The biaxial strain in the (0001) plane at which Al3GaInP5 (R3m) attains a given mean nearest-neighbour distance

Calculations with PET-MAD-S 1.6 in UPET serve to find the biaxial strain in the (0001) plane at which the mean nearest-neighbour distance of Al3GaInP5 (R3m) equals 2.390 Å within 0.001 Å. Runs could be performed at 0, +1.2, +2.4 and +3.6 % and at no other settings.

The first run, at 0 %, gives 2.381 Å. The value so far is too low. Since stretching a crystal usually moves its atoms apart, the next setting is +1.2 %, which gives 2.386 Å. A linear estimate from the last two runs puts the target near +2.2 %. The closest setting available is +2.4 %, which gives 2.390 Å. This lies within the tolerance, and the search ends after three runs.